At which strain along [0001] under uniaxial stress does the volume per atom of CdPbTe2 (R-3m) come to 31.337 Å³, within 0.030 Å³? Calculations with PET-MAD-S 1.6, run in UPET, are used to settle this. Calculations are limited to a fixed set of settings, namely -2.4, -1.2, 0, +1.2 and +2.4 %.

Starting at 0 %, the workflow obtains 31.453 Å³. The latest result is too high. The next setting is taken from the side indicated by the fact that stretching a crystal usually gives it more volume, so the search proceeds to −1.2 %, where the value is 31.333 Å³. The value is close enough to the target, and the workflow ends the search at this point. Interpolation between the runs gives about −1.16 % as the setting for exactly 31.337 Å³.